**Which share of Mg replaced by Hg gives MgTe (zinc blende) the mean nearest-neighbour distance we want**

So for MgTe (zinc blende), we're looking for the share of Mg replaced by Hg where the mean nearest-neighbour distance comes out at 2.7911 Å, within 0.0009 Å. The runs are PBEsol, done in VASP. The choices are 0, 25, 50, 75 and 100 %. Those are the only settings we can run.

Let's begin at 0 %. We get 2.7890 Å.

Too low at the extreme setting. So we can drop that end and look only the other way. 50 % is next. The result is 2.7958 Å.

Put a straight line through those two points. The target sits at roughly 15 %. We run 25 %, the nearest setting, and get 2.7913 Å.

That is close enough to 2.7911 Å. The search is done after three runs.